At which biaxial strain in the (0001) plane does the minimum direct gap of Mo2Se3S (P3m1) reach 1.00 eV, within 0.02 eV? Calculations with rev-vdW-DF2 in VASP answer this. Runs could be performed at 0, +1, +2 and +3 % and at no other settings.

To begin with, a run at +3 % gives 0.88 eV.

With the first run placed at the extreme end of the range and its result too low, the search could only move in one direction. +1 % was therefore tried next, giving 1.05 eV.

A straight line through the last two runs reaches the target at about +1.6 %. The nearest available setting is +2 %, which gives 0.96 eV.

Although the results for +1 % and +2 % enclose the target of 1.00 eV, neither lies within the tolerance, and no setting between them is available. The nearer one, +2 %, gives 0.96 eV. Interpolating linearly suggests a setting of about +1.6 %.